This search looks for the pressure at which the volume per atom of LuPb2AsO6 (P4/mmm) equals 12.9 Å³ within 0.1 Å³. Each run is a PET-MAD-S 1.6 calculation in UPET 0.3.1. The available settings are 0, 5, 10, 15 and 20 GPa. I cannot run the calculation at any other value.

Starting at 0 GPa, I get 13.4 Å³.

At this point the result was too high. It is known that pressure lowers the volume per atom, so the next run used 5 GPa and gave 12.9 Å³.

This result is close enough to the target of 12.9 Å³, and I end the search after two runs.